Among 10 films with (100) faces that contain fluorine, the aim is an ionisation energy of 6.078 eV within 0.200 eV. Candidates are calculated one after another with PBE in Quantum ESPRESSO 7.5.

Listed below is the band gap for each candidate, as found in earlier calculations.

| candidate | crystal structure | film | band gap (eV) |
|---|---|---|---|
| KAlF4(100) | – | 7 Å, F at the surface | 6.37 |
| Na3HF2(100) | C2/m | 15.1 Å | 3.52 |
| Cs2PdI2F4(100) | C2/m | 8.8 Å | 1.21 |
| MgZnF4(100) | P-42_1m | 9.5 Å | 4.59 |
| BiF3(100) | Pnma | 9.8 Å | 4.42 |
| SrZnPF(100) | P4/nmm | 4.0 Å | 1.28 |
| AlFeF5(100) | Immm | 7.2 Å | 0.18 |
| Al4N3F3(100) | C2 | 4.1 Å | 0.41 |
| BaClF(100) | P4/nmm | 11.1 Å | 4.90 |
| KAlBrF3(100) | – | 7 Å, Br at the surface | 4.43 |

In earlier results for films with (100) faces that contain fluorine, those with a larger band gap were mostly the ones with a higher ionisation energy. This is used to pick the next candidate.

1. For AlFeF5(100), the first candidate, the result is 4.696 eV.
2. Since the result is too low, the next candidate has a larger band gap. Cs2PdI2F4(100), with 1.21 eV, gives 6.163 eV.

Since the result falls within the tolerance of the target, this crystal is the answer and the search ends.